Picking one crystal from crystals that contain aluminium by its bulk modulus

Among 15 crystals that contain aluminium, one with a bulk modulus of 161.0 GPa, within 6.0 GPa, is sought. Each candidate gets its own SevenNet-l3i5+D3(BJ) calculation in SevenNet.

Earlier calculations give the formation energy of every candidate:

```
candidate	formation energy (eV/atom)
Al3In2As5 (C2)	-0.3322
AlInPO5 (P1)	-2.2605
Al2GaInO6 (R3)	-2.3982
Al4SbAs3 (Cm)	-0.3183
Mg2AlGa3O8 (R-3m)	-2.4194
AlIn4As4P (Cm)	-0.2357
AlGaIn6N8 (Pm)	-0.2251
AlGaB2N4 (Amm2)	-0.8778
Al5As3P2 (R3m)	-0.5019
AlGaCu2O4 (P2/m)	-1.7224
Sc3AlIn2N6 (Cm)	-1.1625
AlInSe3 (Cm)	-0.6266
Al3Ga5As4P4 (Cm)	-0.4206
AlInCu2O4 (C2/m)	-1.5690
Al4GaP5 (I-4)	-0.5577
```

The choice follows earlier results for crystals that contain aluminium: those with a higher formation energy mostly have a lower bulk modulus.

1. Starting with Al3Ga5As4P4: 76.3 GPa.
2. That is below the target, so the next candidate should have a lower formation energy: AlInCu2O4, whose formation energy is -1.5690 eV/atom. It gives 156.9 GPa.

That matches the target of 161.0 GPa within the tolerance. Search done after two runs.